For Ga8Se5S3 (P3m1), the minimum direct gap is to be brought to 2.138 eV, within 0.060 eV, by varying the biaxial strain in the (0001) plane. Calculations with r2SCAN+D3(BJ)-ATM in the unnamed plane-wave code supply the values. Relaxation of the structures was done separately, with PBE+D3(BJ), before the present calculations. The accessible settings are limited to -4.5, -3, -1.5 and 0 %.

The first run, at 0 %, gives 1.321 eV. A value too low at the extreme setting leaves settings on one side only. Of these, -3 % comes next. Its result is 2.109 eV. This is within the tolerance, and the search ends.